Which of 9 crystals that contain tin has a formation energy of -1.4275 eV/atom, within 0.0900 eV/atom? To answer this, candidates are calculated one after another using rSCAN in VASP 6.6.1. For each candidate, the mean atomic mass is available in advance, as follows.

```
candidate          structure  mean atomic mass (u)
NaLaSn2O6              Fm-3m                 49.53
Cu2HgSnSe4             I-42m                 95.28
SnSe2                  Fd-3m                 92.22
CsSnBr3     cubic perovskite                 98.27
Zr2GeSnO8               Cmm2                 41.81
SnSiO4                   I-4                 35.13
CsSnI2Br              P4/mmm                117.06
Sc2SnPbO6                R-3                 51.18
ZrSnPb2O6               P4mm                 72.03
```

In earlier work on crystals that contain tin, those with a higher mean atomic mass were mostly found to have a higher formation energy. Candidates are picked with this in mind.

First to be calculated is CsSnI2Br, with a formation energy of -1.2443 eV/atom. With the value above the target, a candidate with a lower mean atomic mass is needed, and CsSnBr3 (98.27 u) gives -1.4325 eV/atom. The result is within tolerance of the target, which identifies this as the crystal sought.